# Tuning the lattice parameter a of Fe7Co (Im-3m) by share of Fe replaced by Zn

We determine the share of Fe replaced by Zn at which the lattice parameter a of Fe7Co (Im-3m) reaches 5.6834 Å, within 0.0020 Å, using PET-OMat-S calculations in UPET 0.3.1. Calculations are available only at 0, 3.57, 7.14 and 14.29 %.

Starting at 14.29 %, we obtain 5.7340 Å.

Because the first run, at the end of the range, produced a value above the target, the search continued on the only side left. The run at 3.57 % gave 5.6971 Å.

The direction was correct but the step too small. The run at 0 %, beyond the last one, yields 5.6842 Å.

With this, the search for 5.6834 Å is complete after three runs.

The following table summarizes all runs in the order in which they were carried out.

\begin{tabular}{lr}
\hline
share replaced (\%) & a (Å) \\
\hline
14.29 & 5.7340 \\
3.57 & 5.6971 \\
0 & 5.6842 \\
\hline
\end{tabular}